The task is to find the pressure giving WS3 (P6/mmm) a mean nearest-neighbour distance of 2.3265 Å, to within 0.0010 Å. Runs are done with SevenNet-0 in SevenNet. At present, runs can be done only at 0, 1, 2, 3 and 4 GPa.

We start at 0 GPa and obtain 2.3399 Å. It is known that pressure usually brings the atoms closer together. With the value too high, the next setting is 2 GPa, and it gives 2.3289 Å.

The last step went the right way but not far enough, so the next run is at 3 GPa, further on. It gives 2.3233 Å. Outcome: no suitable setting. The results for the neighbours 2 GPa and 3 GPa enclose 2.3265 Å, both outside the tolerance. 2 GPa is closest, giving 2.3289 Å. The line through both results meets the target at roughly 2.4 GPa.